How to tune the minimum optical phonon frequency of AlN (wurtzite) through the biaxial strain in the (0001) plane

Here we search for the biaxial strain in the (0001) plane that gives AlN (wurtzite) a minimum optical phonon frequency of 251.31 cm⁻¹, to within 0.50 cm⁻¹. The calculations are done with r2SCAN, using the unnamed code. To answer this, we work with a short list of settings: -0.75, 0, +0.75 and +1.5 %. No other settings can be used for the runs.

As a starting point we choose 0 %, and the calculation gives 249.58 cm⁻¹. The result is lower than we want, but one run cannot tell us the direction to take. We therefore make a second run at +1.5 %, which gives 254.79 cm⁻¹. A linear estimate from the last two runs puts the target at about +0.50 %. The nearest setting we can use is +0.75 %, which gives 252.24 cm⁻¹. The search stops here with no match. A straight line between the results for 0 % and +0.75 % reaches 251.31 cm⁻¹ at about +0.49 %, but those two neighbouring settings are the nearest we can use, and neither result is within the tolerance. The closer one is +0.75 %, at 252.24 cm⁻¹.